**Reaching a set minimum direct gap in C4S3Cl4 (P-1) by changing the pressure**

The question is at which pressure the minimum direct gap of C4S3Cl4 (P-1) reaches 3.404 eV, within 0.010 eV. We answer it with B3PW91 calculations in VASP. The atoms sit where a prior HSE06+D3 relaxation put them. Any run has to use one of 0, 1, 2 and 3 GPa. Settings in between are not available.

The first calculation is at 0 GPa, and it gives 3.655 eV.

The first run used an end of the available range and gave a value above the target. Only settings on one side remain, so 1 GPa is run next. It gives 3.557 eV.

A linear estimate through the last two runs points to about 2.6 GPa. We run the nearest setting, 3 GPa, and obtain 3.408 eV.

That is within the tolerance, so the search stops here.